Question: which of 10 crystals of two elements has a minimum optical phonon frequency of 219.5 cm⁻¹, within 8.0 cm⁻¹? We calculate the minimum optical phonon frequency one candidate at a time, using optB88-vdW in SIESTA 5.4.2.

For each candidate, the volume per atom is known from earlier calculations. The table lists these values.

| candidate | structure | volume per atom (Å³) |
|---|---|---|
| WTe2 | P6_3/mmc | 26.48 |
| CrSe2 | P-3m1 | 20.94 |
| FeSi | P2_13 | 11.24 |
| SnSe | Pnma | 28.57 |
| CuBr | P4/nmm | 22.22 |
| RuSi2 | fluorite | 15.85 |
| Na3Sb | P6_3/mmc | 29.39 |
| ZrS2 | CdI2 type | 22.59 |
| NiSi2 | fluorite | 13.75 |
| NaSb | P4/mmm | 26.55 |

In earlier results for crystals of two elements, candidates whose volume per atom is larger mostly have a minimum optical phonon frequency that is lower. We rely on this when choosing.

The first candidate is CrSe2. Its minimum optical phonon frequency comes out as 137.7 cm⁻¹. This is too low. So we pick a crystal with a smaller volume per atom: RuSi2, at 15.85 Å³. It gives 219.5 cm⁻¹. The result is close enough to the target. So this crystal is the one we wanted.